**CdHg3SeS3 (Amm2): the share of Hg replaced by Mg required for a given lattice parameter c**

What share of Hg replaced by Mg brings the lattice parameter c of CdHg3SeS3 (Amm2) to 11.471 Å, within 0.020 Å? This was settled by calculations with PET-OMat-S+D3(BJ), using UPET. The settings at which runs are possible are limited to 0, 33.3, 66.7 and 100 %.

A first run was made at 0 % and gave 11.939 Å. Since the first run already used an extreme setting and its value came out too high, the search could only continue in one direction. The next run was made at 33.3 %, which gave 11.781 Å. By a linear estimate through the last two runs, about 99 % would be needed. At 100 %, the nearest setting available, 11.458 Å was obtained. With this result the target of 11.471 Å is reached within the tolerance, and the search was ended after three runs.